## Setting the density of CoPd (R-3m) through the choice of biaxial strain in the (0001) plane

At which biaxial strain in the (0001) plane does the density of CoPd (R-3m) come to 10.522 g/cm³, within 0.010 g/cm³? This is determined with MEAM in LAMMPS. Computations were restricted to -2.25, -1.5, -0.75 and 0 %.

Starting at 0 %, the result is 10.433 g/cm³.

As stretching a crystal usually lowers its density and the result so far is too low, the search moves to -0.75 %, giving 10.520 g/cm³. This lies within tolerance, so the search stops after two runs.